We search for the strain along [001] under uniaxial stress that sets the mean nearest-neighbour distance of SiGe2Sn (I-42d) to 2.4952 Å within 0.0006 Å. Each run uses PBE in GPAW. Calculations are available only at -1, 0, +1 and +2 %.

We begin with 0 %, which gives 2.4992 Å. The current result is too high. It is known that stretching a crystal usually moves its atoms apart. This points to -1 %, which yields 2.4954 Å. This agrees with the target within the tolerance, and the search ends.